Calculations with GLLB-SC in GPAW 26.7.0 were used to find the biaxial strain in the (001) plane that brings the minimum direct gap of BiSbTe2S (Pm) to 0.577 eV within 0.007 eV. Prior to these calculations, the crystal structures were relaxed with PBEsol. Within this data set, the setting takes the values 0, +0.75, +1.5 and +2.25 % only.

A first run was made at 0 %. It gives 0.662 eV. A value that is too high at the very end of the range leaves only the settings on one side to be tried, and the search accordingly moved to +1.5 %, where the result was 0.576 eV. This meets the target within the tolerance, so the search terminates. The setting that would give exactly 0.577 eV, interpolated between the runs, is about +1.483 %.